Searching crystals that contain scandium for a wanted Debye temperature

Among 10 crystals that contain scandium, I searched for one with a Debye temperature of 614 K, to within 9 K, calculating candidates one by one with PET-OMat-S+D3(BJ) in UPET. Below is the volume per atom of each candidate, taken from earlier calculations.

| candidate | structure | volume per atom (Å³) |
|---|---|---|
| ScInN2 | C2 | 11.99 |
| YSc3InN5 | Cm | 12.17 |
| LaScB2S6 | R-3 | 21.50 |
| Sc2AlInN4 | P4/mmm | 11.02 |
| Sc2GaIn2N5 | Cm | 11.52 |
| ScAlGaN3 | Imm2 | 9.74 |
| Sc2AlGaN4 | P4/mmm | 10.25 |
| YScN2 | I4_1/amd | 12.85 |
| ScGaInN3 | P3m1 | 11.16 |
| Sc3GaIn2N6 | C2 | 11.47 |

Earlier results for crystals that contain scandium show that those with a larger volume per atom mostly have a lower Debye temperature. I use this to guide the choice.

The first run, on ScInN2, gives 597 K.

Too low, so I move to a smaller volume per atom and pick Sc2GaIn2N5 (11.52 Å³). The result is 584 K.

Sc2GaIn2N5 did not behave as the rule of thumb predicts and moved the value away from the target. I conclude that the volume per atom is not everything and continue. To bring the value up I go to a smaller volume per atom: Sc2AlInN4 at 11.02 Å³ gives 741 K.

That is too high, so I take a crystal with a larger volume per atom: Sc3GaIn2N6, with 11.47 Å³. It gives 620 K.

That matches the target of 614 K, so the search ends here after four runs.